**Crystals that contain selenium: selection by volume per atom**

The aim was to find which of 11 crystals that contain selenium had a volume per atom of 26.0 Å³, within 0.4 Å³. The volume per atom was calculated with r2SCAN in VASP for one candidate at a time. The mean atomic mass of each candidate was already known and is listed in the following table.

| candidate | mean atomic mass (u) |
|---|---|
| Cd4Te3Se (Cm) | 113.9 |
| Pb5Se3S2 (R-3m) | 133.7 |
| Cd2TeSe (C222) | 107.8 |
| MgCu2SiSe4 (Pmn2_1) | 61.9 |
| CdCu2SnSe4 (I-4) | 84.3 |
| MgCdHg2SeS3 (Pm) | 89.1 |
| GaInSe2 (I222) | 85.6 |
| Mg2SeS (R3m) | 39.9 |
| CdHg3Pb2Te4Se2 (Cm) | 149.7 |
| Cd4Te3Se (Pmm2) | 113.9 |
| Cd3TeSe2 (Cmc2_1) | 103.8 |

For crystals that contain selenium, previous results indicated that the mean atomic mass and the volume per atom mostly rose together, those with a higher mean atomic mass having a larger volume per atom. This informed the selection. The first calculation, for Cd3TeSe2, yielded 30.9 Å³. Being too high, the result led to the choice of CdCu2SnSe4, a crystal with a lower mean atomic mass of 84.3 u, which yielded 24.6 Å³. A linear estimate based on the last two results gave a mean atomic mass of about 88.6 u. The candidate MgCdHg2SeS3, with 89.1 u, was closest and resulted in 25.9 Å³. This crystal satisfied the requirement of 26.0 Å³, and the search closed after three runs.